The aim of this search is a mean nearest-neighbour distance of 2.168 Å within 0.020 Å among 10 crystals of four elements. The mean nearest-neighbour distance of each candidate was calculated individually with PBEsol in VASP 6.6.1.

Each candidate's mean atomic mass is known in advance, as shown in the table below.

| candidate | structure | mean atomic mass (u) |
|---|---|---|
| AgAu2Pd2Pt | Amm2 | 152 |
| RbTlAu2O4 | Amm2 | 93 |
| PdPtSe2S2 | P-1 | 87 |
| Zn3Hg2Te3S2 | Cm | 104 |
| NbW3CN3 | P3m1 | 87 |
| Ti2Nb2CN3 | I4/mmm | 42 |
| AlGa2P2N | P3m1 | 40 |
| GaIn2As2P | P-4m2 | 80 |
| Li2CuHgSb2 | P3m1 | 87 |
| MgZn5Te2S4 | P3m1 | 61 |

Earlier results for crystals of four elements show that those with a higher mean atomic mass mostly have a larger mean nearest-neighbour distance. I used this to guide the choice of the next candidate.

For the first candidate, RbTlAu2O4, the calculation gives 2.194 Å. Since the result exceeds the target, the next candidate has a lower mean atomic mass. I took PdPtSe2S2 (87 u) and obtained 2.283 Å. This does not follow the rule of thumb: PdPtSe2S2 lies further from the target. The mean atomic mass alone therefore does not decide the result, and I continued. To bring the result down, I turned to GaIn2As2P, which has a lower mean atomic mass of 80 u. Its result is 2.515 Å. The result of GaIn2As2P departs from the expected trend and moves away from the target, so more than the mean atomic mass is involved. The search went on. Since the result exceeds the target, the next candidate has a lower mean atomic mass. I took AlGa2P2N (40 u) and obtained 2.157 Å. This crystal is therefore the one I was looking for.